## Finding the biaxial strain in the (010) plane that gives LiTl2Bi3Se6 (C2/m) the wanted mean nearest-neighbour distance

The mean nearest-neighbour distance of LiTl2Bi3Se6 (C2/m) depends on the biaxial strain in the (010) plane. Target: 2.964 Å, tolerance 0.001 Å. Each run is a PBE calculation in GPAW. The run grid is fixed at -1.5, -0.75, 0, +0.75 and +1.5 %. Points between these settings cannot be run.

The first run is at 0 %. It gives 2.977 Å. Current result: too high. From physics, stretching a crystal usually moves its atoms apart. So the search moves to -0.75 %. Result: 2.973 Å.

The step was too small. Going further, to -1.5 %, gives 2.964 Å. The target was 2.964 Å. This result is within the tolerance, so the search stops.